### Finding the biaxial strain in the (010) plane that gives SiSn (Fmmm) a set density

Question: at which biaxial strain in the (010) plane does the density of SiSn (Fmmm) reach 4.482 g/cm³, within 0.008 g/cm³? Answered with PBEsol calculations in VASP 6.6.1. Calculations can be done at -3.6, -2.4, -1.2 and 0 % only.

Initial setting 0 % gives 4.316 g/cm³. The last result is too low, and stretching a crystal usually lowers its density. The next run therefore uses -2.4 % and gives 4.433 g/cm³.

From a linear estimate, the target lies at about -3.4 %. Running the nearest setting, -3.6 %: 4.481 g/cm³. That is near enough to 4.482 g/cm³, so the search ends after three runs.